From a set of 14 crystals that contain calcium, a crystal with a formation energy of −3.0457 eV/atom, within 0.1000 eV/atom, is to be found. For this, PBEsol calculations in SIESTA are carried out on one candidate after another. The following table gives, for each candidate, the volume per atom taken from earlier calculations.

| candidate | structure | volume per atom (Å³) |
|---|---|---|
| CaMgCuS3 | P-62m | 20.5 |
| Ca3PbF8 | Cmmm | 14.3 |
| CaZrAl8 | C2/m | 18.9 |
| CaGe2 | CdI2 type | 22.8 |
| BaCaTa2O6 | P4/mmm | 13.1 |
| SrCaNCl | R3m | 20.4 |
| Sr2CaO3 | P-3m1 | 15.8 |
| Ca2Si3Pb3 | P-4m2 | 23.5 |
| Ca2ZrHfO6 | P4/mmm | 13.6 |
| CaZnF4 | Cmmm | 13.6 |
| Sr2Ca4GeSnO2 | Cmmm | 22.8 |
| Ca3SnSe4 | Pm-3m | 25.9 |
| CaCu5 | P6/mmm | 14.6 |
| Ba4CaO5 | I4/mmm | 19.7 |

For crystals that contain calcium, the formation energy is mostly higher where the volume per atom is larger, according to earlier results. This relation informs the selection.

For Ca2ZrHfO6, the first candidate, the result is −3.3781 eV/atom. As the value is too low, a candidate with a larger volume per atom is selected, namely Ca3PbF8, with 14.3 Å³. Its result is −3.7110 eV/atom. With Ca3PbF8, the search moved away from the target rather than toward it, in contradiction to the rule of thumb. Evidently more than the volume per atom is involved. The search is carried on from here. Since the value falls short of the target, the next candidate should have a larger volume per atom. The calculation for Sr2CaO3, whose volume per atom is 15.8 Å³, gives −3.0505 eV/atom. This satisfies the tolerance, so the crystal is the one sought. The search required three runs in total.